For YS (rock salt), we seek the biaxial strain in the (001) plane at which the electron mean free path at 300 K equals 3.55 nm within 0.08 nm, using r2SCAN calculations in the unnamed code. For reference, the available settings are -1.6, -0.8, 0, +0.8 and +1.6 %, and no others.

At +1.6 %, the first calculation yields 3.09 nm. Since the first run already used the outermost setting and fell short, only one side of the range is left to try. With 0 %, the value comes out at 4.03 nm.

A straight line through the last two runs reaches the target at about +0.82 %. The nearest available setting is +0.8 %, which gives 3.59 nm. That is close enough to the target of 3.55 nm, and the search stops here.